Matching a prescribed minimum direct gap within crystals that contain molybdenum

Among 13 crystals that contain molybdenum, one with a minimum direct gap of 3.256 eV within 0.060 eV is sought. Candidates are calculated one after another using TPSS in VASP. The calculations start from structures that had already been relaxed with PBE+D3(BJ). The mean atomic mass of each candidate is already known and is listed below.

```
candidate  structure  mean atomic mass (u)
MoSeS          P-6m2                    69
CrMoO6            Pm                    30
WMoS4          P-6m2                    68
MoSeS         P6_3mc                    69
MoSe2       P6_3/mmc                    85
CdMoTeO6     P-42_1m                    48
WMoTe4         P-6m2                   132
WMoSe4         P-6m2                    99
MoTeSe         P-6m2                   101
Mo2Se3S         P3m1                    77
WMoSe2S2          Cm                    84
WMoSe2S2        P3m1                    84
W3MoSe8         Imm2                   107
```

Among crystals that contain molybdenum, a higher mean atomic mass has in earlier results mostly gone together with a smaller minimum direct gap, and the selection follows this relation.

The initial calculation, for MoSeS (P6_3mc), yields 1.603 eV. Since the result is too low, CdMoTeO6 is chosen next for its lower mean atomic mass (48 u). Its calculation yields 3.291 eV. This crystal is therefore the one sought, and the search ends.